For ScSbTeSeS (single layer), the biaxial strain in its plane is adjusted until the effective hole mass comes to 0.58 mₑ, within 0.02 mₑ. The effective hole mass is calculated with PBE in VASP. Runs are available only at -1, 0, +1 and +2 %.

Starting at +2 %, the calculation gives 0.61 mₑ.

The starting setting was the most extreme one available. Its value exceeded the target. Settings on the far side do not exist, so the search moved the other way. With +1 %, the value is 0.57 mₑ.

The target is met at +1 %, with 0.57 mₑ.